Looking through point defects in crystals that contain sulfur for a target maximum gap near the Fermi level

To find, among 9 point defects in crystals that contain sulfur, the one with a maximum gap near the Fermi level of 1.029 eV, within 0.040 eV, I calculated the candidates one by one using PBEsol+D3 in SIESTA 5.4.2.

For each candidate, the change in volume per atom is known from earlier calculations. Here they are:

```
candidate    crystal structure                      defect  change in volume (%)
GaIn3Se2S2                  Pm                      25% Br                   0.6
Zn2Hg2SeS3                P3m1  Sb-doped, cell of 32 atoms                   0.0
Mg3Se2S                  P-3m1                    8.33% Al                  -0.2
MgHgS2                    P3m1                      25% Ga                  -1.2
AgBS2                    I-42d                    12.5% Pb                   2.1
ZnS                        R3m  Cl-doped, cell of 24 atoms                   2.2
ZnCd3Se2S2                 R3m                    12.5% Cl                   1.8
MgCdSeS                    R3m                      25% Br                   3.9
Zn3Cd5Se4S4                 Cm                      10% Ga                   0.0
```

In earlier results for point defects in crystals that contain sulfur, the ones with a larger change in volume per atom mostly have a larger maximum gap near the Fermi level too, so I picked candidates with that in mind. For Zn3Cd5Se4S4 with 10% Ga, the first one I calculated, the result was 0.678 eV. To bring the value up, the next candidate needed a larger change in volume per atom, so I took GaIn3Se2S2 with 25% Br (0.6 %), which gave 0.514 eV. Against expectation, the value for GaIn3Se2S2 with 25% Br drifted away from the target, a sign that the change in volume per atom is not all that matters. I went on searching. Being too low, the result pointed to a crystal with a larger change in volume per atom. That was AgBS2 with 12.5% Pb, at 2.1 %, with a result of 1.050 eV. This is therefore the crystal the search was meant to find, reached after three runs.